**Selecting from crystals of space group C2/m a crystal with a wanted maximum zone-centre phonon frequency without LO shift**

Among 9 crystals of space group C2/m, we seek a maximum zone-centre phonon frequency without LO shift of 571 cm⁻¹, within 20 cm⁻¹. Each trial is one SevenNet-0 calculation in SevenNet.

Below, mean nearest-neighbour distance for each candidate, taken from earlier calculations.

```
candidate,mean nearest-neighbour distance (Å)
GaInSb2,2.9005
Zr5C2N3,2.3153
Co3Pd2,2.5172
TiTa5C6,2.2125
LuAg2RuO4,2.1105
InAsOF5,1.8840
Co2CuRu,2.5194
WMo3N4,2.1651
ReW7,2.7341
```

Guide: in earlier results for crystals of space group C2/m, the maximum zone-centre phonon frequency without LO shift is mostly lower where the mean nearest-neighbour distance is larger. Calculating ReW7 first yields a maximum zone-centre phonon frequency without LO shift of 134 cm⁻¹. Too low, so the next pick has a smaller mean nearest-neighbour distance: WMo3N4, 2.1651 Å, giving 713 cm⁻¹. The last two results, on a straight line, meet the target at a mean nearest-neighbour distance of about 2.3046 Å. Nearest among those left: Zr5C2N3, 2.3153 Å, giving 579 cm⁻¹. This is the one looked for. It agrees with 571 cm⁻¹ within the tolerance.